**TiSn3Se2S6 (Cm): the biaxial strain in the (001) plane that gives the wanted volume per atom**

Calculations with PBEsol in VASP 6.6.1 are used to find the biaxial strain in the (001) plane at which TiSn3Se2S6 (Cm) has a volume per atom of 22.50 Å³, to within 0.08 Å³. No settings other than -2.4, -1.2, 0, +1.2 and +2.4 % were considered in the runs.

Starting at 0 %, a value of 23.14 Å³ is obtained.

The result is too high, and stretching a crystal usually gives it more volume. The next setting is therefore -1.2 %, for which 22.72 Å³ is obtained.

The change was in the right direction but too small. A run further on, at -2.4 %, gives 22.31 Å³.

No setting meets the target. The neighbouring settings -2.4 % and -1.2 % give results on either side of 22.50 Å³, but neither lies within the tolerance. The closer of the two is -2.4 %, with 22.31 Å³. Linear interpolation between them reaches the target at about -1.8 %.